Density across crystals that contain silicon

We look for a crystal among 13 crystals that contain silicon with a density of 16.19 g/cm³. A deviation of up to 0.30 g/cm³ is accepted. Each candidate is calculated separately with VASP 6.6.1 at the r2SCAN level. For all candidates, the mean atomic mass is known in advance:

```
candidate	mean atomic mass (u)
ZrTi2NbSi8 (Pmm2)	42.05
Ti2SiGe3 (C222_1)	56.95
Si8GeSn3 (Cm)	54.45
ZrTiSi2 (Pmm2)	48.82
HfPt7Si8 (Pm)	110.55
Cr2AlSi (P6_3/mmc)	39.76
Si2SnPbC2 (Imm2)	67.68
GaPt6SiGe (P-6)	148.99
IrRuSi2 (P4/mmm)	87.36
Si4SnC (Imm2)	40.51
SiGe7 (P-4m2)	67.06
Si2C (P-3m1)	22.73
SnSiO3 (R3m)	38.96
```

The choice is guided by earlier results for crystals that contain silicon. They show that a higher mean atomic mass mostly comes with a higher density.

The search begins with Si2SnPbC2, which gives 6.46 g/cm³. The value falls short. GaPt6SiGe has a higher mean atomic mass, namely 148.99 u. We calculate it and get 16.38 g/cm³. The result is close enough to the target. So this crystal is the one we wanted.